## Searching crystals of four elements for a target band gap

The task is to find, among 10 crystals of four elements, a crystal with a band gap of 4.51 eV, to within 0.20 eV. Each candidate is calculated separately with HSE03 in VASP. The geometries used here come from earlier relaxations with PBEsol.

The following table gives the known mean atomic mass for each candidate.

```
candidate           mean atomic mass (u)
Mg2CrSO8 (Amm2)                    21.72
CsRbPtI6 (F-43m)                  130.54
ZrTiPb2O6 (Amm2)                   64.95
AlGaSbN (P3m1)                     58.12
K2AgSbCl6 (Fm-3m)                  52.05
Hf2TiSnO8 (Cm)                     54.30
Zn4TeSe2S (Pmm2)                   72.39
Al3Ga2Sb2As3 (R3m)                 68.87
Na3Li3CdBr8 (C2/m)                 56.10
YScSi2O7 (C2)                      27.46
```

For crystals of four elements, earlier results link a higher mean atomic mass to a smaller band gap in most cases. The choice of candidates follows this rule.

For AlGaSbN, the first candidate, the calculation gives 0.00 eV. The result falls short of the target. We pick a crystal with a lower mean atomic mass, YScSi2O7 at 27.46 u, and obtain 6.44 eV. The value is too high. Na3Li3CdBr8, with a higher mean atomic mass of 56.10 u, comes next and gives 4.39 eV. The search ends with this crystal, which meets the target after three runs.